The question here is at which biaxial strain in the (100) plane the in-plane stress of Si2GeC (I-42d) reaches 2.0 GPa, within 0.4 GPa. We answer it with PBEsol calculations in GPAW. Only the settings -1.5, -0.75, +0.75 and +1.5 % can be computed, and the search is restricted to these values.

The first run, at +1.5 %, gives 3.5 GPa. The result so far is too high, and more stretching needs more tensile stress. On that basis the search continues with +0.75 %, which returns 1.8 GPa. This is within the tolerance, so the search ends here. For reference, interpolating between runs gives about +0.838 % as the setting for exactly 2.0 GPa.